The aim is to find, among 10 nitrogen-doped crystals, one whose substitution energy is 1.42 eV within 0.20 eV. Candidates are done one at a time, with r2SCAN in the unnamed plane-wave code. The candidates and their changes in volume per atom from earlier calculations are listed in the table.

| candidate | crystal structure | defect | change in volume (%) |
|---|---|---|---|
| ZrSiC2 | P3m1 | N-doped, cell of 48 atoms | -0.36 |
| K3NbO8 | I-42m | N-doped, cell of 24 atoms | 1.19 |
| La4Se3S | Pm-3m | N-doped, cell of 32 atoms | -1.20 |
| Ti8C5 | R-3m | N-doped, cell of 52 atoms | -0.38 |
| MgNi3C | Pm-3m | N-doped, cell of 35 atoms | -0.07 |
| Ba2LaTaO6 | R-3 | N-doped, cell of 30 atoms | 0.60 |
| SrCu2O3 | Cmmm | N-doped, cell of 36 atoms | 0.18 |
| HfTa2C3 | Immm | N-doped, cell of 30 atoms | -0.23 |
| TiO2 | Pbcn | N-doped, cell of 24 atoms | 1.06 |
| ZrTa5C6 | P-3m1 | N-doped, cell of 48 atoms | -0.13 |

Earlier results on nitrogen-doped crystals give a trend. Where the change in volume per atom is larger, the substitution energy is mostly higher. The choice of candidate follows it.

1. N-doped Ba2LaTaO6 goes first and gives 5.38 eV.
2. That is too high. The next candidate has a smaller change in volume per atom. It is N-doped Ti8C5, at -0.38 %, and it gives -2.09 eV.
3. Joining the last two results with a straight line gives a target change in volume per atom of about 0.08 %. Next is N-doped SrCu2O3, the closest left at 0.18 %. It gives 3.64 eV.
4. By a straight line through the last two results, the target lies near a change in volume per atom of -0.04 %. N-doped MgNi3C comes closest among the rest (-0.07 %) and gives -0.43 eV.

After four runs, the search stops here. The wanted crystal should have a change in volume per atom from -0.07 % to 0.18 %. This follows from the results so far and the search rule. No remaining candidate lies in that window. The closest result was for N-doped MgNi3C, with -0.43 eV.